Selection of a crystal by formation energy among crystals that contain copper

Which of 12 crystals that contain copper has a formation energy of -2.44 eV/atom within 0.04 eV/atom? Candidates are calculated one after the other with RPA@r2SCAN in VASP. The calculations were performed on structures previously relaxed with r2SCAN.

Candidates and their known mean atomic masses:

| candidate | structure | mean atomic mass (u) |
|---|---|---|
| CuSiSbS | R3m | 61.36 |
| CuAgPdSn | Pmmm | 99.14 |
| CaCuP | P6_3/mmc | 44.87 |
| Ni3CuO4 | Fmmm | 37.95 |
| TiAlNiCu | F-43m | 49.27 |
| Al2Cu | antifluorite | 39.17 |
| TaAl2Cu | P4/mmm | 74.61 |
| ZnCuO2 | P3m1 | 40.23 |
| Mg3CuO4 | Pm-3m | 25.06 |
| Al2Cu | I4/mmm | 39.17 |
| CuAg | CsCl type | 85.71 |
| CuPd | CsCl type | 84.98 |

Earlier results show that formation energies of crystals that contain copper mostly rise with their mean atomic masses. The choice of candidates follows this.

The search starts with Ni3CuO4, which gives -0.92 eV/atom. Too high. Moving to a lower mean atomic mass, the next run is Mg3CuO4 (mean atomic mass 25.06 u), with a result of -2.44 eV/atom. This crystal is the one sought, and the search ends.